Picking a crystal from the crystals that contain zirconium by its mean nearest-neighbour distance

I want to find which of 10 crystals that contain zirconium has a mean nearest-neighbour distance of 1.773 Å, within 0.020 Å. I calculate the mean nearest-neighbour distance for one candidate at a time with PBEsol in VASP. I list the known mean atomic mass of every candidate here:

```
candidate           mean atomic mass (u)
Zr2TaGe2C (P3m1)                   86.78
Zr3Hf3Al2N2 (Amm2)                 89.11
Zr2SiGeO8 (Cm)                     34.26
ZrTiO4 (P-4m2)                     33.85
ZrNbPb2O6 (Pmm2)                   69.45
KLaZrTiO6 (F-43m)                  41.31
ZrO2 (P3_121)                      41.07
YZr2 (R-3m)                        90.45
Zr2InAuO6 (Pmm2)                   59.02
ZrSi2N4 (Cc)                       29.06
```

Among crystals that contain zirconium, a higher mean atomic mass has mostly gone with a larger mean nearest-neighbour distance in earlier results, so I let that guide the choice. I started with ZrTiO4 and got 1.986 Å. Too high. I moved to ZrSi2N4, whose mean atomic mass is lower (29.06 u), and got 1.765 Å. Good enough: this crystal meets the target, and it took two runs.